We want to find which of 12 crystals of space group Immm has a volume per atom of 10.77 Å³, within 0.50 Å³. We calculate the volume per atom for one candidate at a time with PBEsol in VASP 6.6.1. The table below lists the known mean atomic mass of each candidate.

| candidate | mean atomic mass (u) |
|---|---|
| MgZn2O3 | 34 |
| Zr3V2N5 | 45 |
| Hf2NbC3 | 81 |
| CoW3Si8 | 70 |
| Mg5Zn2O7 | 26 |
| Ag5Br2Cl3 | 81 |
| Ti4TaN5 | 44 |
| Ni2Cu3 | 62 |
| ZrNb2CN2 | 53 |
| CoMo3 | 87 |
| InBi | 162 |
| CrGa4 | 66 |

To choose the next candidate, I rely on earlier results for crystals of space group Immm: those with a higher mean atomic mass mostly have a larger volume per atom. We start with Ti4TaN5, whose volume per atom comes out at 9.57 Å³. This is below the target, so we pick a crystal with a higher mean atomic mass next: ZrNb2CN2, with a mean atomic mass of 53 u. It gives 11.29 Å³. The last two results suggest, by a straight line, a mean atomic mass of about 50 u for the target. Among the candidates left, Zr3V2N5 (45 u) is nearest, and its result is 10.69 Å³. The search stops here, after three runs, because this crystal meets the target closely enough.